Screening crystals of space group Pmm2 that contain tin by volume per atom

The goal here is to find, among 10 crystals of space group Pmm2 that contain tin, one with a volume per atom of 20.12 Å³, within 0.30 Å³. Candidates were calculated one after another with PBE in VASP. The mean atomic mass of every candidate is already known and is listed below.

| candidate | mean atomic mass (u) |
|---|---|
| Cu3Ag3SnBi | 105.24 |
| Sm4Fe3Sn8 | 114.58 |
| Ag6SnSb | 110.96 |
| MgCd2SnO4 | 53.98 |
| Mg3Pt3SnSb | 112.33 |
| Sr2ZrSnO6 | 48.12 |
| InCuAg5Sn | 104.55 |
| Cu12Sn3Sb | 77.53 |
| GeSn2C | 80.52 |
| In3Ag4Sn | 111.83 |

The choice is guided by earlier results for crystals of space group Pmm2 that contain tin. In these, crystals with a higher mean atomic mass mostly also have a larger volume per atom.

The first candidate is Sm4Fe3Sn8, whose volume per atom comes out at 24.19 Å³. Above the target, so the search turns to a lower mean atomic mass. For Cu12Sn3Sb, with a mean atomic mass of 77.53 u, the result is 14.77 Å³. A linear estimate from the last two results points to a mean atomic mass near 98.57 u. The closest remaining candidate is InCuAg5Sn, at 104.55 u, which yields 18.45 Å³. The last two results, joined by a straight line, suggest a mean atomic mass of about 116.81 u. The nearest candidate still available is Mg3Pt3SnSb at 112.33 u. It gives 18.57 Å³. Result: none. Judging by the results so far and the search rule, the mean atomic mass of the wanted crystal should be between 112.33 u and 114.58 u. No candidate left to try has a mean atomic mass in that range. The best result, 18.57 Å³, belongs to Mg3Pt3SnSb.